### Selecting among crystals of space group Im-3 that contain lead by their formation energy

Using PBE+U in VASP 6.6.1, we went through 9 crystals of space group Im-3 that contain lead one candidate at a time, looking for one with a formation energy of 0.498 eV/atom, within 0.080 eV/atom. Below, the candidates are listed together with their known mean atomic mass.

| candidate | mean atomic mass (u) |
|---|---|
| Eu12Co6Pb | 125 |
| Mn4Cr3PbO12 | 39 |
| Mn7PbO12 | 39 |
| Ti4Ni3PbO12 | 38 |
| Eu12Rh6Pb | 139 |
| EuOs4Pb12 | 200 |
| Gd12Co6Pb | 129 |
| Cr3Sn4PbO12 | 52 |
| Gd12Ni6Pb | 129 |

We are guided by earlier results for crystals of space group Im-3 that contain lead, in which a higher mean atomic mass mostly came with a higher formation energy.

Calculating Mn4Cr3PbO12 first, we find a formation energy of -1.895 eV/atom. The result falls short of the target, which points to a higher mean atomic mass. We therefore take Eu12Rh6Pb (139 u) and obtain -0.278 eV/atom. A linear estimate from the two latest results points to a mean atomic mass around 187 u, and EuOs4Pb12 (200 u) is the nearest candidate still left. It gives 0.464 eV/atom. The result falls within the tolerance, so this is the crystal the search was after.